Using VASP 6.6.1 with PBEsol, we change the share of As replaced by P for ScAs (rock salt) until its entropy at 298 K lies within 0.30 J/(K·mol of atoms) of 23.05 J/(K·mol of atoms). Runs can be done only at 0, 25, 50, 75 and 100 %.

At 0 %, the first result is 29.32 J/(K·mol of atoms).

The first run used an end setting of the range and its result was too high, so only settings on one side remain. The next is 25 %, which gives 27.72 J/(K·mol of atoms).

A straight line through the last two results points to roughly 98 %. We take 100 %, the nearest setting available, and get 22.92 J/(K·mol of atoms).

Done: 100 % gives 22.92 J/(K·mol of atoms), within the tolerance.